## Finding the pressure that gives H12C20S (P-1) the wanted band gap

Using r2SCAN-L in VASP, I searched for the pressure at which the band gap of H12C20S (P-1) equals 0.57 eV, within a tolerance of 0.01 eV. For the structures themselves, I relied on an earlier relaxation with rVV10. The calculations can only be carried out at 0, 1, 2 and 3 GPa, so the answer is limited to these settings.

The calculation at 0 GPa, the first of the series, gave 0.84 eV.

With the extreme setting of the first run giving too high a result, every remaining candidate lay on a single side of it. Of these, 2 GPa was tried next, and the calculation returned 0.65 eV.

On a straight line through the two latest runs, the target falls at about 2.8 GPa. The run at 3 GPa, the closest available, gave 0.58 eV.

As this is within the tolerance, no further runs were needed. The search took three runs in total.